Target: a density of 5.827 g/cm³ for MgCuSb (half-Heusler), within 0.010 g/cm³. Setting: biaxial strain in the (001) plane. Method: AM05 in SIESTA 5.4.2. Calculations are available only at -1.5, -0.75, 0, +0.75 and +1.5 %.

A first run at +1.5 % yields 5.721 g/cm³.

The current result is too low. It is known that stretching a crystal usually lowers its density. The search therefore moves to 0 %, which gives 5.821 g/cm³.

It matches the target of 5.827 g/cm³ within the tolerance. No further runs are needed.